The aim here is a maximum atomic spin moment of 1.422 μB for La3Fe4Ru4B6 (Fmm2), accurate to 0.007 μB, and the setting to vary is the shear strain between [010] and [100]. All runs use PBEsol in VASP 6.6.1. We should keep in mind that runs can only be made at the following settings: 0, +1.5, +3 and +4.5 %.

We begin at 0 % and obtain 1.299 μB. The first run used a setting at one end of the available range, and its value came out too low. Only settings on one side remain, so the next run uses +1.5 %. It gives 1.354 μB. A linear estimate from the last two runs puts the target at roughly +3.4 %. The nearest setting is +3 %, which gives 1.401 μB. We are closer, though not yet there. Continuing to +4.5 %, we find 1.438 μB. No available setting meets the tolerance. The target of 1.422 μB lies between the results for the neighbouring settings +3 % and +4.5 %, yet both miss it by too much. The nearest is +4.5 %, with 1.438 μB, and linear interpolation places the target at roughly +3.9 %.